We have 11 crystals that contain gallium. We want one whose minimum direct gap is 5.01 eV, give or take 0.10 eV. The minimum direct gap comes from PBE0@PBE calculations in GPAW 26.7.0, one crystal after another. The structures used here come from an earlier relaxation with PBEsol. Known in advance: the mean atomic mass of each candidate. Here it is:

```
candidate    structure  mean atomic mass (u)
Al2GaInS6           R3                  43.1
GaBiS3          P2_1/m                  75.0
Al2GaF9         P4/mmm                  24.6
YGaN2              R3m                  46.7
Ga5InN6             Cm                  45.6
Ga2SnO4           Ama2                  46.0
GaInP2              Cm                  61.6
Mg4Ga2O7      P6_3/mmc                  26.8
AlGaIn2Sb4       P-4m2                 101.7
AlGa3SbAs2P         Pm                  67.3
AgGaS2           I-42d                  60.4
```

We use a trend from earlier results. In crystals that contain gallium, the minimum direct gap is mostly smaller when the mean atomic mass is higher. The first candidate is GaBiS3. Its minimum direct gap comes out at 3.06 eV. This is too low. So the next crystal should have a lower mean atomic mass. We take AgGaS2, with mean atomic mass 60.4 u. It gives 2.88 eV. The result for AgGaS2 moved away from the target. This goes against the rule of thumb. So mean atomic mass is not all that counts. The search goes on. Since the result is too low, we choose a crystal with a lower mean atomic mass. This is Al2GaInS6, at 43.1 u. Its result is 3.48 eV. Below the target. Next candidate: Mg4Ga2O7, with a lower mean atomic mass of 26.8 u. Result: 5.06 eV. This is the crystal we wanted. It took four runs.